To identify which of 13 crystals that contain lanthanum reaches a maximum zone-centre phonon frequency without LO shift of 154.56 cm⁻¹, within 10.00 cm⁻¹, the candidates are calculated in turn with PET-MAD-S 1.6 in UPET. The volume per atom of each candidate is known from earlier calculations and is listed below.

| candidate | structure | volume per atom (Å³) |
|---|---|---|
| LaYSb2 | P4/mmm | 32.64 |
| BaLi4La | F-43m | 30.09 |
| La2BiTe | I4_1/amd | 35.45 |
| La3Pt3As4 | I-43d | 22.15 |
| La2Pd2Pb | P4/mbm | 25.73 |
| SrLaBi | Imm2 | 35.88 |
| LaS | rock salt | 25.60 |
| La2Pd3IrPb4 | P4mm | 23.98 |
| LaTiSi2 | Pmc2_1 | 21.27 |
| La2CdPd4Pb | P-3m1 | 22.15 |
| La2InAu2Ge | P3m1 | 25.19 |
| LaYPt4Pb4 | P4mm | 24.58 |
| CsLaCdN2 | Cmc2_1 | 21.28 |

It is known from earlier results for crystals that contain lanthanum that the maximum zone-centre phonon frequency without LO shift is mostly lower when the volume per atom is larger. The search is directed accordingly.

1. For LaS, taken first, the maximum zone-centre phonon frequency without LO shift is found to be 235.93 cm⁻¹.
2. The result exceeds the target, and a candidate with a larger volume per atom is therefore chosen, namely BaLi4La (30.09 Å³). It yields 295.23 cm⁻¹.
3. For BaLi4La, the value departs from the target against expectation. Evidently more than the volume per atom matters, and further candidates are calculated. As the value is too high, SrLaBi is calculated next, its volume per atom being larger at 35.88 Å³. The result is 127.02 cm⁻¹.
4. Linear estimation from the last two results gives a volume per atom of about 34.93 Å³. The nearest remaining candidate, La2BiTe (35.45 Å³), is calculated and gives 116.57 cm⁻¹.
5. Against the rule of thumb, the result for La2BiTe lies further from the target, so other factors besides the volume per atom must play a role. The search continues. As the value is too low, LaYSb2 is calculated next, its volume per atom being smaller at 32.64 Å³. The result is 147.61 cm⁻¹.

The target value of 154.56 cm⁻¹ is reached with this crystal, after five runs in total.